You wanted to know what biaxial strain in the (001) plane brings the mean nearest-neighbour distance of BaTi2PbO6 (Amm2) to 2.0238 Å, give or take 0.0004 Å. I ran PBEsol calculations in VASP 6.6.1 to find out. Bear in mind that the only settings available for runs are -1.5, -0.75, 0, +0.75 and +1.5 %.

At 0 %, the starting point, the result was 2.0312 Å. Because stretching a crystal usually moves its atoms apart, a value that is too high tells you which side of the range to search. I therefore went to -0.75 % and got 2.0275 Å.

A linear estimate from the last two points puts the target at roughly -1.50 %, so the next run was at -1.5 %, the closest available setting, giving 2.0238 Å. That falls within the tolerance, so no further runs were needed.